This entry seeks the share of Si replaced by Al at which HfTi3Si4 (Pm) has a lattice parameter a of 5.034 Å. A deviation of 0.003 Å is accepted. The runs use PBEsol in VASP. Only the settings 0, 6.25, 12.5 and 25 % are available for runs.

The first run, at 25 %, gives 5.102 Å. The first setting tried was the outermost one available. The value it produced was too high. Only one direction is left open. The next run uses 6.25 % and returns 5.052 Å.

The value moved toward the target without reaching it. The next setting is 0 %. It yields 5.035 Å. This value counts as a match for the target of 5.034 Å. The search ends here.

The runs are summarized below. The rows follow the sequence of calculations.

```
share replaced (%)  a (Å)
25                  5.102
6.25                5.052
0                   5.035
```